The question is which of 12 films with (11-20) faces that contain selenium has a minimum direct gap of 0.88 eV, within 0.04 eV. The minimum direct gap is calculated one candidate at a time with PBE in the unnamed code.

For each candidate, the mean nearest-neighbour distance is already available from earlier calculations. These values are collected in the following table.

| candidate | crystal structure | film | mean nearest-neighbour distance (Å) |
|---|---|---|---|
| Zn2Cd2Te3Se(11-20) | R3m | 8.9 Å | 2.64 |
| Cd3Hg2SeS4(11-20) | R3m | 4.2 Å | 2.50 |
| CdHgTeSe(11-20) | P3m1 | 4.6 Å | 2.65 |
| Cd4SeS3(11-20) | P3m1 | 6.4 Å | 2.52 |
| SnPb4Te2Se3(11-20) | R3m | 8.9 Å | 2.92 |
| BeCdTeSe(11-20) | P3m1 | 12.5 Å | 2.37 |
| GeSnTeSe(11-20) | R3m | 6.4 Å | 2.66 |
| Cd2Hg2Te3Se(11-20) | R3m | 6.9 Å | 2.75 |
| Mg2Hg2SeS3(11-20) | R3m | 10.5 Å | 2.47 |
| Mg3HgSeS3(11-20) | P3m1 | 6.2 Å | 2.44 |
| GeSn2Te2Se(11-20) | P3m1 | 4.3 Å | 2.79 |
| Hg5Te3Se2(11-20) | R3m | 4.6 Å | 2.70 |

Among films with (11-20) faces that contain selenium, a larger mean nearest-neighbour distance mostly goes with a smaller minimum direct gap. The search uses this rule to choose the next candidate.

The first candidate is Mg2Hg2SeS3(11-20). Its minimum direct gap comes out as 1.36 eV. This is too high. A crystal with a larger mean nearest-neighbour distance is next: GeSnTeSe(11-20), with 2.66 Å. It gives 0.89 eV. This crystal fulfils the target of 0.88 eV. The search is complete.